The search covers 12 crystals of space group R3m that contain sulfur and looks for a mean nearest-neighbour distance of 2.5201 Å, allowing 0.0300 Å. Candidates are calculated singly with PBE+D3(BJ), using Quantum ESPRESSO 7.5.

Already known for every candidate, the mean atomic mass is given in the following table.

```
candidate     mean atomic mass (u)
Ga4Se3S                         68
Al4TeSeS2                       47
CdZnS2                          60
ZnCd2HgSe2S2                    89
Al2CuS4                         35
Bi4Te3S3                       131
KS3Cl                           34
InSbS3                          67
Sb2Te2S                        106
InS                             73
BiSb3S6                         77
BeGeS3                          36
```

Among crystals of space group R3m that contain sulfur, earlier results show that those with a higher mean atomic mass mostly have a larger mean nearest-neighbour distance. This guides the choice of the next candidate.

For KS3Cl, the first crystal calculated, the mean nearest-neighbour distance is 2.4507 Å. Since the result lies below the target, a crystal with a higher mean atomic mass is taken next: BeGeS3, at 36 u, which gives 2.2414 Å. For BeGeS3 the value moved away from the target, which the rule of thumb did not predict. The mean atomic mass therefore does not decide the outcome alone, and the search continues. With the last result too low, InS is chosen next for its higher mean atomic mass of 73 u. Its calculation gives 2.5311 Å. Since the result lies within the tolerance around the target of 2.5201 Å, this crystal is the one sought, and the search is complete.